### Locating a prescribed mean nearest-neighbour distance within a set of crystals of space group C2/m

The search covers 12 crystals of space group C2/m. The target is a mean nearest-neighbour distance of 2.2040 Å with a tolerance of 0.0300 Å, and each candidate is calculated singly with r2SCAN in VASP 6.6.1.

The mean atomic mass of each candidate needs no new calculation. It is given in the table below.

| candidate | mean atomic mass (u) |
|---|---|
| ZrNb3N4 | 53.25 |
| AlGa2Au3O6 | 71.11 |
| TiTa5C6 | 85.39 |
| V3IrO8 | 39.42 |
| Hf5InN6 | 90.94 |
| GaInCu2O4 | 46.95 |
| LaAlAg2O4 | 55.70 |
| Hf2Zn2GeO8 | 52.95 |
| Cu3BiTe4 | 113.75 |
| GaIn5Sb6 | 114.53 |
| HfTi2WO8 | 48.84 |
| LaAlAu2O4 | 77.98 |

Earlier results for crystals of space group C2/m show that a higher mean atomic mass mostly goes with a larger mean nearest-neighbour distance. This trend guides the choice of candidates.

1. For the first candidate, Hf2Zn2GeO8, the mean nearest-neighbour distance is 1.9562 Å.
2. Since the result is too low, a candidate with a higher mean atomic mass is chosen. AlGa2Au3O6 has a mean atomic mass of 71.11 u and gives 1.9807 Å.
3. The result is below the target. Moving to a higher mean atomic mass leads to Hf5InN6, whose mean atomic mass is 90.94 u. The calculation gives 2.2554 Å.
4. Drawing a straight line through the two latest results gives a mean atomic mass of roughly 87.23 u. Among those left, TiTa5C6 lies nearest, at 85.39 u. It yields 2.2122 Å.

This crystal is therefore the one sought, and the search ends.